A worked example: the band gap of MoSe2 (P6_3/mmc) as a function of the strain along [0001] under uniaxial stress

Using HSE06@PBE in GPAW, we will search for the strain along [0001] under uniaxial stress at which the band gap of MoSe2 (P6_3/mmc) comes to 1.09 eV, allowing a deviation of 0.01 eV. As a preparation step, all crystal structures were relaxed with PBE+D3(BJ). For this question, the allowed settings are -1, 0, +1 and +2 %. A run at any other setting is not possible.

Starting at +2 %, the result is 1.27 eV. At this point the search has one direction open: the first run used an end setting and its value was too high. So 0 % is next, and it gives 1.15 eV. Next, we draw a straight line through the last two points. It meets the target near -1.0 %, so we run at -1 %, the closest setting, and get 1.09 eV. The run at -1 % gives 1.09 eV, close enough to 1.09 eV. We can stop here after three runs.